Problem: determine the pressure that gives MnTe (NiAs type) a mean nearest-neighbour distance of 2.6867 Å ± 0.0050 Å. Method: LDA, as run in CP2K 2026.2. Runs can be carried out at 0, 2, 4 and 6 GPa, and at no other setting.

A first calculation at 4 GPa gives 2.7151 Å.

So far the value is too high. It is known that pressure usually brings the atoms closer together. The search therefore moves to 6 GPa, with the result 2.6839 Å.

Since this value is within the tolerance, no further run is needed. In total, the search took two runs.